The task is to find the biaxial strain in its plane that brings the film height of ZrPtSe2S2 (single layer) to 3.19 Å, within 0.01 Å, using r2SCAN in VASP. The runs available to us cover -0.75, 0, +0.75 and +1.5 %, and nothing in between.

We start at -0.75 % and get 3.22 Å. Look at where we started: an end of the range, and the value was already too high. Only one direction is left, so we go to +0.75 %, which gives 3.15 Å. Put a straight line through the last two results and it crosses the target around -0.11 %. The closest setting on offer is 0 %, which gives 3.19 Å. Close enough to 3.19 Å, and the search ends after three runs.